The question here is which share of Se replaced by Te gives ZnIn2Se4 (I-42m) a formation energy of -0.50 eV/atom, within 0.01 eV/atom, and we settled it with r2SCAN calculations in VASP. Calculations are available only at 0, 25, 50, 75 and 100 %, so the answer is limited to these settings.

We started at 75 %, which gives -0.56 eV/atom. As the result is too low and the direction is not yet known, a second run at 50 % followed, giving -0.61 eV/atom. The value moved away from the target, and the next run was therefore at 100 %, on the opposite side. It gives -0.50 eV/atom. This lies within the tolerance around the target of -0.50 eV/atom, so the search ends after three runs.

All of these runs are collected in the following table in the order in which they were carried out.

```
share replaced (%)  formation energy (eV/atom)
75                                       -0.56
50                                       -0.61
100                                      -0.50
```